The question for SnTe (rock salt) is at which pressure its lattice parameter a reaches 6.3914 Å, within 0.0050 Å. We answer it with PET-OMat-S calculations in UPET 0.3.1. The calculations can only be run at the following settings: 0, 0.5, 1, 1.5 and 2 GPa.

At 1.5 GPa, the starting point, the result is 6.3293 Å. Our current result is too low. We know from physics that pressure usually shortens the lattice parameters. This points to 0.5 GPa as the next setting, and the calculation gives 6.3794 Å. That step was not large enough, although the direction was correct. At 0 GPa, further along, the result is 6.4048 Å. At this point the target of 6.3914 Å is bracketed by the neighbouring settings 0 GPa and 0.5 GPa, yet both results still miss the tolerance. The closest result belongs to 0.5 GPa, namely 6.3794 Å. If we join the two results by a straight line, it crosses the target at about 0.26 GPa.